We search 13 crystals of space group I-4 for a band gap of 3.250 eV within 0.200 eV, running r2SCAN in VASP 6.6.1 on one candidate after another. The structures are relaxed with PBEsol first and then used as they are. The table below lists the known mean atomic mass of each candidate.

```
candidate   mean atomic mass (u)
LiFePO4                    22.54
LiZnPTe4                   87.67
Al2CuAgSe4                 67.66
HfGe2SnO8                  47.54
ZrHfGe2O8                  45.25
ZrHfSn2O8                  52.93
Ga4SbAsP2                  67.19
Ga2HgTe4                  121.49
TiSi5N8                    21.45
VAg4O4                     60.71
GaInTe5                   117.51
ZrHfSi2O8                  37.82
BPS4                       28.34
```

Among crystals of space group I-4, those with a higher mean atomic mass mostly have a smaller band gap, according to earlier results. We use this to choose the next candidate. We start with BPS4, which gives 2.635 eV. That is too low, so the next candidate has a lower mean atomic mass: TiSi5N8, at 21.45 u. It gives 3.112 eV. That value meets the target, which identifies this crystal and ends the search.